## Searching among silicon-doped crystals for a crystal with a set substitution energy

I search 13 silicon-doped crystals for a substitution energy of 3.484 eV, within 0.200 eV, calculating each candidate in turn with PBEsol in VASP.

The change in volume per atom of each candidate is known from earlier calculations and is listed below.

```
candidate	crystal structure	defect	change in volume (%)
Al6AsP5	Cm	Si-doped, cell of 36 atoms	0.739
CuCSN	P6_3mc	Si-doped, cell of 32 atoms	1.039
GaIn2Sb3	P3m1	Si-doped, cell of 24 atoms	-1.579
Nb3Ga	Pm-3n	Si-doped, cell of 32 atoms	-0.374
AlAgO2	P6_3/mmc	Si-doped, cell of 32 atoms	0.384
NbAl5	R-3c	Si-doped, cell of 36 atoms	-0.614
Sc3InN4	P4/mmm	Si-doped, cell of 32 atoms	-2.644
ZnCu2GeS4	I-42m	Si-doped, cell of 40 atoms	-0.698
Sc2AlInN4	I4/mmm	Si-doped, cell of 32 atoms	5.188
AgAsPI	Pmm2	Si-doped, cell of 32 atoms	-0.368
ScAl2	cubic Laves	Si-doped, cell of 24 atoms	-1.139
Au2PbP2	Cmcm	Si-doped, cell of 30 atoms	-1.361
Al7Sb3As2P2	R3m	Si-doped, cell of 42 atoms	-0.106
```

I choose the next candidate using a trend seen earlier for silicon-doped crystals: where the change in volume per atom is larger, the substitution energy is mostly higher as well.

First I calculate Si-doped Sc3InN4 and get -1.226 eV.

Too low, so I move to a larger change in volume per atom and pick Si-doped CuCSN (1.039 %). The result is 3.500 eV.

With this crystal the search is complete after two runs.